The task is to find, among 10 crystals that contain tantalum, one with a band gap of 5.11 eV, to within 0.20 eV. Each candidate is calculated separately with HSEsol in VASP 6.6.1. The crystal structures were relaxed beforehand with PBEsol, a different method from the one used for the values here. The following table gives the known mean atomic mass of every candidate.

| candidate | mean atomic mass (u) |
|---|---|
| Ta2Pb2O7 (Fd-3m) | 81 |
| Ba2TaBiO6 (Fm-3m) | 76 |
| Ta2Cd2O7 (Fd-3m) | 64 |
| Ta3AgO8 (Pmmn) | 65 |
| KTa3O8 (Pmmn) | 59 |
| YTaO4 (P-4m2) | 56 |
| LaTaO4 (C2/m) | 64 |
| TaAs (NiAs type) | 128 |
| TaP (I4_1md) | 106 |
| TaAlO4 (P2/c) | 45 |

To choose among the candidates, we use what earlier results for crystals that contain tantalum show: a higher mean atomic mass mostly comes with a smaller band gap.

First calculated is TaP, and the result is 0.00 eV.

Because this is too low, we try TaAlO4, which has a lower mean atomic mass (45 u), and obtain 5.16 eV.

That is within the tolerance of the target, and this crystal is the one we wanted.